Determination of the biaxial strain in the (100) plane that sets the density of MgWS4 (P2/c)

The aim is to find the biaxial strain in the (100) plane at which MgWS4 (P2/c) has a density of 4.78 g/cm³, within 0.01 g/cm³. The density is calculated with PBEsol in the unnamed plane-wave code. Runs are possible only at the following settings: -4.5, -3, -1.5 and 0 %.

The search starts at 0 %, which gives 4.65 g/cm³. The current value is too low. Since stretching a crystal usually lowers its density, the next run moves to -3 %, which gives 4.76 g/cm³. The direction was right, the step too short. A run at -4.5 % gives 4.82 g/cm³. Between -4.5 % and -3 % there is no further setting, and the target of 4.78 g/cm³ lies between their two results. Neither result is within the tolerance. The best available result is 4.76 g/cm³ for -3 %. A straight line through both results crosses 4.78 g/cm³ at about -3.5 %.